At which pressure does the Young's modulus of Pb (fcc) come to 32 GPa, within 1 GPa? This was determined from PET-OMAD-S calculations performed in UPET. Runs are available at 0, 1, 2 and 4 GPa and at no other settings.

The search started at 0 GPa, where the value obtained was 23 GPa. An extreme setting was used for the first run, and its value fell short of the target. The remaining candidates therefore all lay to one side of it. Moving to 2 GPa gave 28 GPa. The last two results, joined by a straight line, point to about 3.6 GPa. A calculation at the nearest available setting, 4 GPa, gave 32 GPa. With this value inside the tolerance, the search was concluded.